## Which of the crystals of two elements has the wanted band gap?

Here it is shown how one of 10 crystals of two elements can be found with a band gap within 0.20 eV of 5.86 eV. Each calculation is made with G0W0@PBE in VASP 6.6.1 and covers a single candidate. A different method, LDA, had been used to relax the crystal structures before these calculations were made.

The mean atomic mass of each candidate is already known and is listed in the following table.

| candidate | structure | mean atomic mass (u) |
|---|---|---|
| PbSe | rock salt | 143.1 |
| SrSe | rock salt | 83.3 |
| ZnSe | wurtzite | 72.2 |
| GeO2 | P3_221 | 34.9 |
| Cu2O | Pn-3m | 47.7 |
| GaP | R-3m | 50.3 |
| HfO2 | I4_1/amd | 70.2 |
| AgI | rock salt | 117.4 |
| BN | zinc blende | 12.4 |
| PbS | rock salt | 119.6 |

Among crystals of two elements, a higher mean atomic mass has mostly been found together with a smaller band gap in earlier results. The search is guided by this rule. The first candidate is GaP, for which a band gap of 1.26 eV is obtained. A lower mean atomic mass should bring the value up, so BN is chosen, with 12.4 u. Its result is 6.11 eV. A higher mean atomic mass should bring the value down, so GeO2 is chosen, with 34.9 u. Its result is 5.87 eV. This crystal is therefore the one that was looked for, and the search is complete.